Here the goal is a maximum zone-centre phonon frequency without LO shift of 792 cm⁻¹ for GeO2 (rutile), to within 1 cm⁻¹, by adjusting the biaxial strain in the (110) plane. I did the calculations with PBEsol in Quantum ESPRESSO. The only settings I can do runs at are 0, +0.5, +1 and +1.5 %.

At 0 % the first calculation gives 817 cm⁻¹. With the first run placed at one end of the range of settings and its result too high, all remaining candidates lie on a single side. Among them, +1 % comes next, and it gives 799 cm⁻¹. Linearly, the last two runs point to about +1.39 %. I used +1.5 %, the nearest available setting, which comes out at 792 cm⁻¹. That is within the tolerance, so I stopped there.